Searching crystals of four elements for a target band gap

Which of 13 crystals of four elements has a band gap of 4.0 eV, within 0.1 eV? We calculate the band gap one candidate at a time with MS0 in VASP. All structures come from a prior relaxation with HSE06.

Below, each candidate comes with its known mean atomic mass.

| candidate | mean atomic mass (u) |
|---|---|
| InAg2BS4 (I-4) | 58.70 |
| ZnInAsTe (R3m) | 95.68 |
| K2Ge2Pb2O7 (P-3) | 57.68 |
| ZnGaAsS (R3m) | 60.52 |
| AlCdAgTe3 (Cm) | 105.01 |
| AlInAg2Se4 (I-4) | 84.18 |
| Li8SiSnO8 (Amm2) | 18.35 |
| Ga4CdSb4S (R3m) | 91.04 |
| Li8ZrSnO8 (Amm2) | 21.86 |
| Ba2LaRuO6 (P-1) | 61.06 |
| Cs2NiBrCl5 (I4mm) | 64.63 |
| Li8SnPbO8 (Amm2) | 28.30 |
| Zn2GaAgSe4 (I-42m) | 78.03 |

Among crystals of four elements, a higher mean atomic mass mostly goes with a smaller band gap, according to earlier results. This guides which candidate we try.

For Li8ZrSnO8, the first candidate, we get 3.8 eV. This is too low, so we move to a crystal with a lower mean atomic mass: Li8SiSnO8, with 18.35 u. It gives 4.0 eV. This crystal matches the target of 4.0 eV, and the search ends.